To find which of 10 films with (0001) faces reaches an electron affinity of 1.71 eV (within 0.20 eV), I calculated candidates one after the other using r2SCAN in VASP 6.6.1. Here is the band gap for each candidate, taken from earlier calculations:

| candidate | crystal structure | film | band gap (eV) |
|---|---|---|---|
| Si3N4(0001) | P6_3/m | 4.4 Å | 1.653 |
| Ge3N4(0001) | P6_3/m | 4.6 Å | 0.708 |
| Si2Ge2Cl(0001) | – | 13 Å, H-capped, Cl at the surface | 0.728 |
| La2O3(0001) | P-3m1 | 6.0 Å | 4.402 |
| BeF2(0001) | P3_121 | 5.3 Å | 8.227 |
| Ge(0001) | P6_3/mmc | 13.2 Å, H-capped | 0.376 |
| SiO2(0001) | P3_221 | 9.1 Å | 4.413 |
| In2O3(0001) | R-3c | 4.9 Å | 1.633 |
| Y2O3(0001) | P-3m1 | 17.4 Å | 4.827 |
| MgSiO3(0001) | R-3 | 9.1 Å | 4.558 |

To choose, I relied on what earlier results show for films with (0001) faces: where the band gap is larger, the electron affinity is mostly smaller. Starting with In2O3(0001), I got an electron affinity of 4.05 eV. Since the result was too high, I moved to a crystal with a larger band gap, Y2O3(0001) (4.827 eV), and got 1.75 eV. That matches the target of 1.71 eV, so the search among the crystals ended here after two runs.